Finding the strain along [001] under uniaxial stress that gives Mn2ZnO4 (I4_1/amd) a chosen density

For Mn2ZnO4 (I4_1/amd), what strain along [001] under uniaxial stress gives a density of 5.056 g/cm³ within 0.006 g/cm³? Calculations with PET-OMat-S, done in UPET 0.3.1, will tell us. The calculations can only be run at the following settings: -2.4, -1.2, 0, +1.2 and +2.4 %.

Our first calculation is at +2.4 %. The result is 4.945 g/cm³. The result so far is too low. Since stretching a crystal usually lowers its density, the next setting should lie on the side that corrects this, so we ran 0 %, which gave 5.006 g/cm³.

From a linear estimate based on the last two runs, about −2.0 % should reach the target. The closest setting available is −2.4 %, giving 5.056 g/cm³. This result meets the target within the tolerance, so we stopped the search at this point.